Calculations with MACE-MPA-0+D3(BJ) in MACE, one candidate at a time, are used to find which of 14 crystals of space group Pm that contain oxygen has a Debye temperature of 400.83 K, within 10.00 K.

The table below lists the candidates with their mean atomic mass, which is already known.

```
candidate       mean atomic mass (u)
Mg3Zn4CdO8                      35.9
Mg2ZnCdO4                       36.3
MgGa2In2CdO8                    45.3
Cs3RbAs4O8                      57.0
Mg2Zn4GaIn3O12                  41.7
Cd2Bi2BrClO4                    82.2
Hf2GeSnO8                       56.4
ZnCdBi4O12                      67.0
CsRb3As4O8                      51.1
Zn5Hg3O8                        66.0
MgZn2Sn3O6                      50.6
LiScNbAlO6                      26.8
Mg2Zn5CdO8                      38.5
Li6AsPO8                        17.2
```

Among crystals of space group Pm that contain oxygen, a higher mean atomic mass mostly goes with a lower Debye temperature, according to earlier results. This helps us choose the next candidate.

The first candidate is LiScNbAlO6, and its Debye temperature comes out as 532.48 K.

This is too high, so we turn to a crystal with a higher mean atomic mass: MgGa2In2CdO8, with 45.3 u. It gives 396.59 K.

We can stop here, since MgGa2In2CdO8 gives 396.59 K, close enough to the target of 400.83 K.